Our goal is a volume per atom of 10.722 Å³ for MgMn2O4 (Fddd), within 0.010 Å³, and the setting we can change is the biaxial strain in the (001) plane. We find it by running PBEsol calculations in VASP. The settings available to us are limited to 0, +1.5, +3 and +4.5 %, so the search has to stay within these values.

To start, we run the calculation at +3 %. It gives 10.889 Å³.

Let us use what we know from physics. The current value is too high, and stretching a crystal usually gives it more volume. That points us toward 0 %, and the calculation gives 10.726 Å³. That result lies within the tolerance, and we can stop here. The search took two runs.